Dependence of the volume per atom of TlBAsP (R3m) on the biaxial strain in the (11-20) plane

The aim is to find the biaxial strain in the (11-20) plane at which the volume per atom of TlBAsP (R3m) reaches 19.31 Å³, within 0.03 Å³. Calculations with PBEsol in the unnamed plane-wave code are used to answer this. Calculations are available only at the settings -3, -2, -1 and 0 %.

A first calculation at 0 % gives a value of 19.71 Å³. At this stage the value was too high. It is known that stretching a crystal usually gives it more volume. The search therefore turned to −2 %, and the result was 19.32 Å³. This meets the target of 19.31 Å³ within the tolerance, and the search concludes after two runs.